**Tuning the mean nearest-neighbour distance of Ni3Cu3Sn2 (R-3m) by pressure**

The target is a mean nearest-neighbour distance of 2.5349 Å for Ni3Cu3Sn2 (R-3m), with a tolerance of 0.0040 Å. The setting varied is the pressure. Each run uses PET-OMat-S in UPET 0.3.1. Only the settings 0, 5, 10 and 20 GPa were available for the runs.

We begin at 0 GPa. The result is 2.5819 Å. The result so far is too high. It is known that pressure usually brings the atoms closer together. The next run therefore uses 5 GPa. It gives 2.5564 Å. A linear estimate from the last two points puts the target near 9.2 GPa. We run at 10 GPa, the closest setting available. The result is 2.5343 Å. This is close enough to the target value of 2.5349 Å. The search therefore ends.